# Target mean nearest-neighbour distance among crystals of space group Pmm2

Target: mean nearest-neighbour distance of 2.13 Å (tolerance 0.04 Å). Candidates: 12 crystals of space group Pmm2. Method: rev-vdW-DF2, VASP, one candidate per run.

Each candidate is listed with its known mean atomic mass.

```json
[
  {"candidate": "FeCoPCl", "mean atomic mass (u)": 45},
  {"candidate": "Al3B5P8", "mean atomic mass (u)": 24},
  {"candidate": "VWMo2O8", "mean atomic mass (u)": 46},
  {"candidate": "TiAlSb2O6", "mean atomic mass (u)": 41},
  {"candidate": "GaB7P4N4", "mean atomic mass (u)": 20},
  {"candidate": "TiPbSO2", "mean atomic mass (u)": 64},
  {"candidate": "Cr2TeCl2O", "mean atomic mass (u)": 53},
  {"candidate": "NbW2MoTe8", "mean atomic mass (u)": 131},
  {"candidate": "AlB3P4", "mean atomic mass (u)": 23},
  {"candidate": "Nb2ReMoS8", "mean atomic mass (u)": 60},
  {"candidate": "Al2B2AsN3", "mean atomic mass (u)": 24},
  {"candidate": "NbW3Te8", "mean atomic mass (u)": 139}
]
```

Earlier results for crystals of space group Pmm2 show that those with a higher mean atomic mass mostly have a larger mean nearest-neighbour distance. This guides the choice of candidates.

For NbW2MoTe8, the first candidate, the calculation gives 2.74 Å.

The result exceeds the target. The next choice, TiPbSO2, has a lower mean atomic mass of 64 u and gives 2.12 Å.

This is the crystal being searched for, and the search ends.